**Minimum direct gap of ScPb2SbO6 (Imm2) as a function of biaxial strain in the (100) plane**

The question is what biaxial strain in the (100) plane brings the minimum direct gap of ScPb2SbO6 (Imm2) to 2.78 eV, give or take 0.01 eV. It is settled by PBE calculations in GPAW. Calculations are limited to -2.4, -1.6, -0.8 and 0 %.

A first run is made at 0 %. It gives 2.92 eV. The first run used the setting at one end of the range, and its value was too high. Only settings on one side remain, so -1.6 % is next. It gives 2.85 eV. Right direction, too short a step. At -2.4 %, further on, the value is 2.78 eV. The result is within the tolerance. The search is complete after three runs.